The aim is to find, among 9 crystals that contain zinc, one with an effective hole mass of 0.180 mₑ to within 0.040 mₑ. I compute the effective hole mass for one candidate at a time using PBE in Quantum ESPRESSO 7.5.

The table gives the minimum direct gap of every candidate, as obtained in earlier calculations.

```
candidate,structure,minimum direct gap (eV)
ZnCd3S4,P-4m2,1.1
Zn3Cd2Se2S3,R3m,0.7
ZnCdTe2,Pmm2,0.7
Zn5Te3Se2,I-4m2,0.9
Mg2ZnCdO4,R3m,1.4
Mg3ZnO4,R-3m,3.2
Zn2CdTeS2,Imm2,0.6
MgZn2CdTe4,P3m1,1.0
Ca5ZnO6,P-6m2,2.5
```

Earlier results for crystals that contain zinc show that those with a larger minimum direct gap mostly have a larger effective hole mass. I use this trend to guide the choice of the next candidate.

For the first candidate, ZnCd3S4, the calculation gives 0.304 mₑ. Since the value is too high, the next candidate should have a smaller minimum direct gap. I take MgZn2CdTe4 (1.0 eV), which yields 0.252 mₑ. With the result above the target, I move to Zn5Te3Se2, whose minimum direct gap of 0.9 eV is smaller. The calculation gives 0.183 mₑ. The value agrees with 0.180 mₑ within the tolerance, so this crystal is the answer to the search.